PBEsol calculations in SIESTA 5.4.2, one candidate at a time, are used to find which of 15 crystals that contain tellurium reaches an effective hole mass of 0.534 mₑ within 0.020 mₑ. Earlier calculations give the band gap of each candidate:

| candidate | structure | band gap (eV) |
|---|---|---|
| MgZnCdTe3 | P3m1 | 1.1 |
| Cu3TeS3Cl | R3m | 0.7 |
| Mg3HgTe2S2 | P3m1 | 0.6 |
| GePb4Te4Se | R3m | 0.5 |
| LiTeH | Pmc2_1 | 1.9 |
| Zn6TeSe4S | P3m1 | 0.4 |
| Lu3CuTe2S3 | P-62m | 1.4 |
| PbTe | P6_3/mmc | 1.1 |
| ZnCdHgTe3 | Imm2 | 0.3 |
| Mg3Te2Se | Immm | 0.5 |
| Li8Te3S | Pm-3m | 2.5 |
| Zn2CdHgTe4 | Cm | 0.5 |
| Na2YTe2F | Cmmm | 0.8 |
| NaLaTeSe | R3m | 1.6 |
| LiSbTe2 | R-3m | 0.7 |

For crystals that contain tellurium, earlier results link a larger band gap mostly to a larger effective hole mass. This guides the selection. The calculation begins with Zn6TeSe4S and yields 0.259 mₑ. Since the value lies below the target, we turn to MgZnCdTe3, whose band gap is larger at 1.1 eV. It gives 0.244 mₑ. MgZnCdTe3 departs from the expected trend, moving away from the target. Factors beyond the band gap matter, and the search continues. To raise the result, the next candidate has a larger band gap: LiTeH at 1.9 eV, yielding 0.596 mₑ. From a straight line through the last two points, the target lies at a band gap near 1.8 eV. We calculate NaLaTeSe (1.6 eV) and obtain 0.622 mₑ. The result of NaLaTeSe moved away from the target, against the rule of thumb, so the band gap is not all that counts. The search continues. Since the value lies above the target, we turn to Lu3CuTe2S3, whose band gap is smaller at 1.4 eV. It gives 0.544 mₑ. This crystal is the one sought, and the search ends.